Using PET-MAD-S 1.6+D3(BJ) in UPET, we look for the biaxial strain in the (001) plane that brings the density of CuBiSeCl2 (Cmcm) to 6.165 g/cm³, within 0.010 g/cm³. Calculations are available at 0, +0.8, +1.6 and +2.4 % and at no other settings.

The search begins with a run at +0.8 %, which gives 6.191 g/cm³. To correct a value that is too high, we use the fact that stretching a crystal usually lowers its density. This leads to +1.6 %, and the run gives 6.123 g/cm³. The target 6.165 g/cm³ lies between the results for +0.8 % and +1.6 %, which are neighbouring settings, but neither result is within the tolerance. The closest is +0.8 %, with 6.191 g/cm³. A straight line between the two results reaches the target at about +1.11 %.